At which strain along [001] under uniaxial stress does the density of CsPbF3 (cubic perovskite) equal 5.87 g/cm³, within 0.01 g/cm³? The question is answered by PBEsol calculations in VASP 6.6.1. No settings other than -1.5, -0.75, 0, +0.75 and +1.5 % are accessible to calculation.

The initial run is made at 0 % and gives 5.93 g/cm³. At this stage the result was too high. It is known that stretching a crystal usually lowers its density. Accordingly, the search moved to +0.75 %, where the calculated value was 5.90 g/cm³.

Drawing a straight line through the two latest results gives about +1.50 % for the target. The run is made at +1.5 %, the nearest available setting, and yields 5.87 g/cm³. As this is within the tolerance of the target value, no further runs were made. The search required three runs.

A complete list of the runs, in the order in which they were made, is given in the table below.

```
strain (%)  density (g/cm³)
0                      5.93
0.75                   5.90
1.5                    5.87
```